The target is an effective electron mass of 0.30 mₑ ± 0.03 mₑ. Among 11 crystals that contain tellurium, candidates are calculated one by one using PBE (CP2K 2026.2). Crystal structures were relaxed beforehand with LDA. From earlier calculations, the candidates have the following band gaps:

| candidate | structure | band gap (eV) |
|---|---|---|
| NaLiZn3Te4 | F-43m | 1.279 |
| Li2TeO3 | Cc | 2.683 |
| MgZnCdHg3Te6 | P1 | 0.323 |
| Zr2TeSO2 | P2_1 | 1.521 |
| KTlTeCl6 | F-43m | 2.241 |
| Li2Zn3Te4 | P-43m | 1.556 |
| ZrHfTeSO2 | P2_1 | 1.757 |
| K2TeCl6 | Fm-3m | 2.241 |
| Hf2TeSO2 | P2_1 | 1.874 |
| Zn4CdTe5 | I-4m2 | 1.260 |
| Zr3HfTe2S2O4 | P1 | 1.504 |

For crystals that contain tellurium, a larger effective electron mass is mostly found together with a larger band gap, according to earlier results. Candidates are chosen accordingly. For Zr2TeSO2, the first candidate, the calculated effective electron mass is 0.91 mₑ. Since the result is too high, the next candidate has a smaller band gap. MgZnCdHg3Te6, with 0.323 eV, gives 0.04 mₑ. The result is too low. Next is a crystal with a larger band gap: Zn4CdTe5, with 1.260 eV. It gives 0.09 mₑ. The value falls short of the target. Zr3HfTe2S2O4, whose band gap is larger at 1.504 eV, is calculated next. It gives 0.91 mₑ. A straight line through the last two results places the target at a band gap of about 1.322 eV. The closest remaining candidate is NaLiZn3Te4 (1.279 eV), which gives 0.11 mₑ. The search concludes with a negative result. From the values obtained and the guiding rule, the band gap of the sought crystal is bounded by 1.279 eV and 1.504 eV. No untried candidate falls between these bounds. The closest result, 0.11 mₑ, was obtained for NaLiZn3Te4, after five runs in total.